For Eu2TeS (P4/mmm), we look for the strain along [001] under uniaxial stress that gives a uniaxial stress of 1.018 GPa within 0.200 GPa, using PBE calculations in VASP. The setup permits runs at -2, -1, +1 and +2 %. No intermediate or further settings enter the calculation.

Starting at -1 %, we find -1.129 GPa. So far the value is too low. We know that more stretching needs more tensile stress. The next run therefore uses +2 % and returns 1.862 GPa. A straight line through the last two runs reaches the target at about +1.2 %. The nearest available setting is +1 %, and it gives 0.989 GPa. This lies within the tolerance, and the search ends after three runs.